# Target strain normal to the plane of Mg3ZnO4 (Pm-3m): search over the biaxial strain in the (001) plane

At which biaxial strain in the (001) plane does Mg3ZnO4 (Pm-3m) reach a strain normal to the plane of -0.7 %, within 0.1 %? This is answered with PBE calculations in VASP. Only the settings -1.6, -0.8, +0.8 and +1.6 % are available for calculation.

Run 1 is at -0.8 % and gives 0.7 %. The search has so far given a value that is too high. We used the fact that a crystal that is stretched in a plane usually gets thinner across it to choose the next setting. That setting is +1.6 %. The result is -1.2 %. A linear estimate gives about +0.97 %. The nearest setting that can be used is +0.8 %. It gives -0.6 %. The deviation from -0.7 % is within the tolerance. In total, the search took three runs.